We search 10 crystals that contain selenium for a band gap of 2.5 eV, within 0.1 eV, using HSE06+D3(BJ) calculations in VASP, one candidate after another. Before these calculations, the structures had been relaxed with another method, r2SCAN+D3(BJ).

The following table gives the mean atomic mass, which is known in advance for all candidates:

| candidate | structure | mean atomic mass (u) |
|---|---|---|
| Sb2AsSe2 | C2/m | 95.3 |
| ZrTaSe4 | P-3m1 | 98.0 |
| WSe2 | P6_3/mmc | 113.9 |
| MoSeS | P-3m1 | 69.0 |
| TaSnSe4 | P-3m1 | 102.6 |
| SeC2S2N2 | Pnma | 27.9 |
| PtSeS | P3m1 | 102.0 |
| NbMoSe4 | P-6m2 | 84.1 |
| Ge3SnSe4S4 | P1 | 65.1 |
| GaSe | P6_3mc | 74.3 |

For crystals that contain selenium, the mean atomic mass and the band gap mostly move in opposite directions in earlier results, with a higher mean atomic mass going with a smaller band gap. The choice below follows this. Starting with SeC2S2N2, the result is 3.2 eV. Too high. A higher mean atomic mass is needed, so Ge3SnSe4S4 (65.1 u) is next, giving 2.5 eV. Since the result lies within the tolerance, the search is over and this crystal is the one sought.